## Finding the biaxial strain in the (001) plane at which ZrHfO4 (Pc) reaches a target in-plane stress

Using the unnamed code with r2SCAN, runs at several settings were made to find the biaxial strain in the (001) plane at which the in-plane stress of ZrHfO4 (Pc) is -2.5 GPa, within 0.4 GPa. Only the settings -1, -0.5, +0.5 and +1 % were available for the runs.

The first run, at -1 %, gives -4.4 GPa.

Physics gives a clear hint here: more stretching needs more tensile stress. With the value too low, the next setting to try was -0.5 %, and it produced -2.2 GPa. That is within the tolerance, so this run concluded the search.